Question: at what pressure does the minimum direct gap of InP (zinc blende) reach 0.824 eV, within 0.010 eV? I answered this with PBE calculations in FLEUR. The structures had been relaxed with PBEsol beforehand. Only 0, 1, 2 and 3 GPa can be run, and nothing in between.

Starting at 0 GPa gives 0.678 eV. Too low at the extreme setting means the remaining settings are all on one side. The next run uses 1 GPa and returns 0.756 eV. Fitting a line through the last two results puts the target near 1.9 GPa. I ran the nearest setting, 2 GPa: 0.830 eV. That is close enough to 0.824 eV to be within the tolerance, so no further runs are needed.